Crystals of three elements: search for a crystal with the required maximum zone-centre phonon frequency without LO shift

Among 12 crystals of three elements, a crystal with a maximum zone-centre phonon frequency without LO shift of 1904.1 cm⁻¹ (tolerance 50.0 cm⁻¹) was sought. Each candidate was calculated in turn with PBEsol in VASP.

From earlier calculations, the volume per atom was available for every candidate:

```
candidate        volume per atom (Å³)
NiAuO2 (R-3m)                    11.2
CoNiSe4 (P2/m)                   16.9
Mg2FeH6 (Fm-3m)                   7.1
Cu4HN (P-43m)                    10.6
YAlAs2 (P4/mmm)                  21.8
LaOF (R-3m)                      15.5
KCdSb (P4/nmm)                   31.2
B4PN3 (Amm2)                      7.3
ScBN2 (R-3m)                      8.2
Si5GeN8 (Pm)                     10.8
TiAlAg (I4mm)                    15.9
MgSnN2 (Pna2_1)                  13.9
```

For crystals of three elements, earlier results indicated that the maximum zone-centre phonon frequency without LO shift was mostly lower where the volume per atom was larger. The search made use of this. Run one was done for LaOF and gave 453.7 cm⁻¹. To bring the value up, a smaller volume per atom was needed. Mg2FeH6, at 7.1 Å³, was calculated and returned 1928.0 cm⁻¹. The result met the target of 1904.1 cm⁻¹ within the tolerance, so this was the crystal being sought.